The question addressed here is what biaxial strain in the (001) plane gives AlPbH2O2F3 (P-1) a band gap of 4.489 eV, to within 0.008 eV. Each step is a calculation with AM05, carried out in SIESTA 5.4.2. The calculations use structures previously relaxed with a different method, PBE. The available settings are limited to -2.4, -1.2, 0, +1.2 and +2.4 %.

The search begins at -1.2 %, which yields 4.413 eV. Too low so far. To establish the direction, a second point is taken at -2.4 %, which yields 4.366 eV. A straight line through the last two runs reaches the target at about +0.7 %. The nearest available setting is +1.2 %, which gives 4.491 eV. That lies close enough to 4.489 eV, and the search stops after three runs.